The task is to find, among 8 films that contain barium, one whose electron affinity is 2.10 eV within 0.06 eV. Calculations use PBE in SIESTA, one crystal at a time. The geometries come from an earlier relaxation with r2SCAN. Candidates and their band gap, known from earlier calculations:

```
candidate       crystal structure    film  band gap (eV)
BaSnS2(010)                P2_1/c  12.5 Å          1.978
Ba2TaBiO6(010)               C2/m   6.1 Å          3.101
BaZrO3(100)                I4/mcm   9.0 Å          3.615
Ba2YNbO6(110)               Fm-3m  12.0 Å          2.830
Ba2PCl(11-20)                R-3m   4.6 Å          1.962
BaCd2P2(11-20)              P-3m1   8.9 Å          0.905
BaSe2(010)                   C2/c   9.6 Å          0.887
BaTeS2(100)               P-42_1m   3.6 Å          0.928
```

Earlier results show a pattern for films that contain barium. Those with a larger band gap mostly have a smaller electron affinity, which guides the next pick.

The search starts with BaZrO3(100), which gives 1.95 eV. Too low, so next is Ba2TaBiO6(010), with its smaller band gap (3.101 eV). It comes out at 1.77 eV. The rule of thumb fails for Ba2TaBiO6(010), whose result moved off target. Since band gap is not all that counts, more candidates follow. To bring the value up, Ba2YNbO6(110) follows, whose band gap of 2.830 eV is smaller. Result: 2.12 eV. That matches the target of 2.10 eV, so this is the crystal sought. The search ends after three runs.